Among 15 gallium-doped crystals, a crystal with a maximum gap near the Fermi level of 0.71 eV, within 0.10 eV, was sought. Candidates were calculated one after another with r2SCAN in VASP 6.6.1. Earlier calculations had provided the distance to the site's neighbours for every candidate. These values are given in the following table.

```
candidate	crystal structure	defect	mean distance to neighbours (Å)
AlInSbAs	R3m	Ga-doped, cell of 28 atoms	2.603
Ba2ZnGe2O7	P-42_1m	Ga-doped, cell of 24 atoms	1.848
Ru4Si3Ge	R3	Ga-doped, cell of 32 atoms	2.737
Si	diamond	Ga-doped, cell of 32 atoms	2.388
ZrHfGe2O8	I-4	Ga-doped, cell of 24 atoms	1.860
MgZnO2	R-3m	Ga-doped, cell of 32 atoms	2.070
Si3Ge	P-4m2	Ga-doped, cell of 32 atoms	2.390
Mg2Cd2Te3S	Pmm2	Ga-doped, cell of 32 atoms	2.753
MgCuO2	P2_1/m	Ga-doped, cell of 32 atoms	1.941
Cu2HgSiS4	Pmn2_1	Ga-doped, cell of 32 atoms	2.464
MgSiAs2	I-42d	Ga-doped, cell of 32 atoms	2.442
AlBiO3	R3c	Ga-doped, cell of 40 atoms	1.984
Si11Sn	P-4m2	Ga-doped, cell of 48 atoms	2.413
Al2CdSe4	I-4	Ga-doped, cell of 35 atoms	2.420
Sr2SiCN4	C2/m	Ga-doped, cell of 32 atoms	1.729
```

Earlier results for gallium-doped crystals showed that those with a larger distance to the site's neighbours mostly had a smaller maximum gap near the Fermi level, and this guided the choice of candidates.

1. The search began with Ga-doped Ba2ZnGe2O7, which gave 3.56 eV.
2. The result was too high. A candidate with a larger distance to the site's neighbours was therefore chosen, Ga-doped AlInSbAs at 2.603 Å, and it gave 0.38 eV.
3. The last two results, joined by a straight line, pointed to a distance to the site's neighbours of about 2.525 Å. The nearest remaining candidate, Ga-doped Cu2HgSiS4 with 2.464 Å, gave 0.56 eV.
4. A linear estimate from the last two results put the target near a distance to the site's neighbours of 2.348 Å. The closest remaining candidate was Ga-doped Si (2.388 Å), which gave 0.69 eV.

This crystal therefore matched the target of 0.71 eV, and the search was complete after four runs.